## Finding the strain along [100] under uniaxial stress that gives SrCa2F6 (I4/mmm) the wanted volume per atom

For SrCa2F6 (I4/mmm), the strain along [100] under uniaxial stress is varied until the volume per atom is 14.261 Å³ within 0.010 Å³. Each run is a PBEsol calculation in GPAW. Possible settings: -1.5, 0, +1.5 and +3 % only.

First run at +3 % gives 14.350 Å³. Current result too high, and stretching a crystal usually gives it more volume, so the search moves to 0 %. Result: 14.181 Å³. A straight line through the last two runs reaches the target at about +1.4 %. The nearest available setting is +1.5 %, which gives 14.263 Å³. Target reached within the tolerance after three runs, so no further runs are needed.